# Which share of Ga replaced by Al gives Ga2SbAs (P3m1) the wanted lattice parameter c

I looked for the share of Ga replaced by Al that brings the lattice parameter c of Ga2SbAs (P3m1) to 6.861 Å, within 0.002 Å, using PBEsol in VASP and trying one setting after another. Bear in mind that the calculations can be set up at 0, 12.5, 50, 75 and 100 % and at no other settings.

To begin with I tried 100 %, which gave 6.889 Å.
Since the starting run sat at the extreme end of the range and its result was already too high, the search could only move the other way. I tried 50 % next and got 6.875 Å.
That step went the right way but not far enough, so I went further on to 12.5 %, which gave 6.861 Å.
Since this lies within the tolerance, the search was complete after three runs.